### Search among crystals of space group F-43m that contain molybdenum for a wanted elastic constant C44

This search went through 10 crystals of space group F-43m that contain molybdenum to find one with an elastic constant C44 of 83.68 GPa, within 2.00 GPa, with the elastic constant C44 obtained for each candidate in turn from PET-OMAD-S calculations in UPET.

The mean nearest-neighbour distance of each candidate was already known from earlier calculations and is listed below.

| candidate | mean nearest-neighbour distance (Å) |
|---|---|
| MoTeS | 2.5135 |
| NbWMo2 | 2.7436 |
| TaV4Mo | 2.6091 |
| NbV4Mo | 2.6114 |
| TaRuWMo | 2.7166 |
| TiAlWMo | 2.7075 |
| NbVMo2 | 2.7034 |
| TiV4Mo | 2.5978 |
| TiNbMo2 | 2.7361 |
| TaW2Mo | 2.7489 |

Previous results for crystals of space group F-43m that contain molybdenum pointed to a higher elastic constant C44 in those with a larger mean nearest-neighbour distance, and this served as the guide for the search.

TiNbMo2 was taken first, and its elastic constant C44 came out at 35.25 GPa. The result was below the target, and we moved to a larger mean nearest-neighbour distance with TaW2Mo (2.7489 Å), which gave 91.02 GPa. The result was above the target, and we moved to a smaller mean nearest-neighbour distance with NbWMo2 (2.7436 Å), which gave 72.53 GPa. The search was closed after three runs without a result. Judging by the computed values and the rule used to choose candidates, the wanted mean nearest-neighbour distance lay between 2.7436 Å and 2.7489 Å. None of the untried candidates had a mean nearest-neighbour distance in that interval. TaW2Mo's value of 91.02 GPa was the closest one reached.